This search looked for the biaxial strain in the (0001) plane at which BeCdSeS (P3m1) had a volume per atom of 21.29 Å³, within 0.08 Å³. All runs used PET-OMat-S in UPET. Calculations were possible only at -3.6, -2.4, -1.2 and 0 %, so the search was restricted to these settings.

The search began with a run at -1.2 % and a result of 21.12 Å³.
The next setting followed from physics: stretching a crystal usually gives it more volume. As the value was too low, we ran 0 %, which gave 21.50 Å³.
The search ended without a match. Between -1.2 % and 0 %, which are neighbours among the available settings, the result crossed 21.29 Å³, yet neither value was close enough. Of the two, -1.2 % was closer with 21.12 Å³. Interpolating linearly gave an estimate of about -0.7 %.